**Finding the biaxial strain in the (11-20) plane at which LiO (P6_3/mmc) has the desired band gap**

At what biaxial strain in the (11-20) plane does the band gap of LiO (P6_3/mmc) reach 4.383 eV, within 0.010 eV? This is determined by calculations with GLLB-SC in GPAW. The structures used were those relaxed previously with r2SCAN, a separate method. Runs can be carried out at the following settings only: -1, 0, +1 and +2 %.

Starting at -1 %, the result is 4.441 eV. Since the first run was made at an extreme setting and returned a value that was too high, the search can continue in one direction only. The next run used 0 % and gave 4.404 eV. A straight line through the last two runs reaches the target at about +0.6 %. The nearest setting available is +1 %, which gives 4.343 eV. The settings 0 % and +1 % are adjacent, and the target, 4.383 eV, falls between their results. Neither lies within the tolerance, so the search ends without a match. The nearest result is that of 0 %, 4.404 eV. Linear interpolation places the target at about +0.3 %.